Using PBEsol in Quantum ESPRESSO, we go through 11 crystals that contain niobium one at a time, looking for a density of states near the Fermi level of 0.52 states/eV per atom within 0.05 states/eV per atom. From earlier calculations we already know the volume per atom of each candidate:

```
candidate,structure,volume per atom (Å³)
TiNbPb2O6,P4/mmm,12.64
NbInO2,R-3m,14.28
TaNbRu2,Heusler,15.44
TiNbCN,P4/mmm,10.19
Nb2Mo3,I4/mmm,16.07
NbRu,CsCl type,15.43
Ti2NbN3,P-3m1,9.70
NbMoN,P3m1,12.72
TaNbMoP3,R3,15.04
TaNb3C4,Pmmm,10.98
Hf2Nb3C5,R-3m,11.46
```

Earlier results give a guide for crystals that contain niobium: when the volume per atom is larger, the density of states near the Fermi level is mostly higher as well. The first candidate, TaNbRu2, comes out at 1.56 states/eV per atom. That is too high, so next we take a crystal with a smaller volume per atom: TiNbCN, whose volume per atom is 10.19 Å³. It gives 0.37 states/eV per atom. Drawing a straight line through the two latest results, we expect the target near a volume per atom of 10.85 Å³. We take TaNb3C4 (10.98 Å³) and get 0.34 states/eV per atom. Contrary to the tendency, the result for TaNb3C4 moves away from the target. Other factors besides the volume per atom matter, and we go on. Since the result is below the target, we pick TiNbPb2O6, with a larger volume per atom of 12.64 Å³. Result: 0.24 states/eV per atom. The result for TiNbPb2O6 moved away from the target, against the rule of thumb, so the volume per atom is not all that counts. We carry on with the search. Since the result is below the target, we pick NbInO2, with a larger volume per atom of 14.28 Å³. Result: 0.49 states/eV per atom. This is the crystal we were looking for, found after five runs.